Target: maximum zone-centre phonon frequency without LO shift of 92.51 cm⁻¹, tolerance 4.00 cm⁻¹. Candidates: 11 crystals of the CsCl type. Method: PBEsol. Program: Quantum ESPRESSO. Calculations are made one candidate at a time.

Known values of mean atomic mass for all candidates:

| candidate | mean atomic mass (u) |
|---|---|
| ScPd | 75.7 |
| ScPt | 120.0 |
| TaRu | 141.0 |
| TiPt | 121.5 |
| InRh | 108.9 |
| CaPd | 73.2 |
| LaCd | 125.7 |
| MnSi | 41.5 |
| ScNi | 51.8 |
| ScAu | 121.0 |
| ReW | 185.0 |

The choice is guided by earlier results for crystals of the CsCl type: in these, the maximum zone-centre phonon frequency without LO shift is mostly lower where the mean atomic mass is higher.

Run 1, ScPd: 167.70 cm⁻¹.

Since the value exceeds the target, the search moves to a higher mean atomic mass. ScAu, at 121.0 u, gives 151.50 cm⁻¹.

To lower the result, TaRu is chosen, whose mean atomic mass is higher (141.0 u). Its value is 144.68 cm⁻¹.

Above target. Selecting a higher mean atomic mass: ReW, mean atomic mass 185.0 u, result 92.57 cm⁻¹.

This crystal is the one sought, and the search ends.